Finding a match for a given substitution energy in silicon-doped crystals

This memo tracks a search over 13 silicon-doped crystals. Target substitution energy: 5.292 eV, within 0.300 eV. Runs use HSE06 in the unnamed plane-wave code, one crystal at a time. The table lists the change in volume per atom for each candidate, from earlier calculations.

\begin{tabular}{lrrr}
\hline
candidate & crystal structure & defect & change in volume (\%) \\
\hline
Y2CN2O2 & P6\_3/mmc & Si-doped, cell of 42 atoms & 1.81 \\
Cu2GeO4 & I4\_1/amd & Si-doped, cell of 28 atoms & -0.83 \\
TiC & rock salt & Si-doped, cell of 54 atoms & 2.02 \\
TiAlCu2 & Heusler & Si-doped, cell of 32 atoms & -0.63 \\
ZrO2 & P2\_1/c & Si-doped, cell of 24 atoms & 2.89 \\
AlPt & P2\_13 & Si-doped, cell of 32 atoms & -0.27 \\
In8As5N3 & I-4m2 & Si-doped, cell of 32 atoms & -0.22 \\
Rh & fcc & Si-doped, cell of 27 atoms & -0.33 \\
CaC2 & C2/m & Si-doped, cell of 72 atoms & 1.14 \\
NbAlRu2 & Heusler & Si-doped, cell of 32 atoms & -0.63 \\
La2MgGeO6 & R-3 & Si-doped, cell of 40 atoms & -1.45 \\
In2Ge2O7 & C2/m & Si-doped, cell of 33 atoms & -1.46 \\
AlNi & CsCl type & Si-doped, cell of 32 atoms & 1.23 \\
\hline
\end{tabular}

Guide for the choice: among silicon-doped crystals, a larger change in volume per atom has mostly come with a higher substitution energy in earlier results. The first run is on Si-doped La2MgGeO6. It gives -3.151 eV. The result is below target. We move to a larger change in volume per atom and pick Si-doped TiC (2.02 %). Result: 3.486 eV. By a straight line through the last two results, the target lies near 2.96 % in change in volume per atom. Si-doped ZrO2 is closest at 2.89 %. It gives 9.618 eV. Summary after three runs: the wanted crystal should have a change in volume per atom from 2.02 % to 2.89 %. This estimate comes from the results and the search rule. No remaining candidate fits the interval. The best result was 3.486 eV, for Si-doped TiC.